The aim of this search is to find the biaxial strain in the (10-10) plane at which the static permittivity of YScInN3 (P3m1) reaches 41.90, within 0.60. The question is answered with PBEsol calculations in VASP. It should be kept in mind that the runs are restricted to the settings -1.6, -0.8, 0, +0.8 and +1.6 %.

As a starting point, a run at 0 % yields 45.42. Because the result is too high and a single run cannot reveal the direction to take, a further calculation follows at +0.8 %. It gives 48.57. The last two runs define a straight line that crosses the target at about -0.89 %. Of the available settings, -0.8 % is closest, and it yields 43.22. The change was in the right direction, though too small, and the setting is therefore taken further, to -1.6 %. The result is 41.66. With this result the target of 41.90 is met within the tolerance, and the search ends.